For Pb6Se5S (C2/m), the lattice parameter c depends on the pressure. The aim is a lattice parameter c of 7.39 Å, within 0.01 Å. We calculate it with SevenNet-l3i5 in SevenNet 0.13.0. Calculations are available only at the following settings: 0, 1, 2 and 4 GPa.

The search starts at 2 GPa, which gives 7.48 Å.

The current value is too high. We recall that pressure usually shortens the lattice parameters. This points to 4 GPa as the next setting, and the calculation gives 7.39 Å.

That value falls within the tolerance, and the search stops here.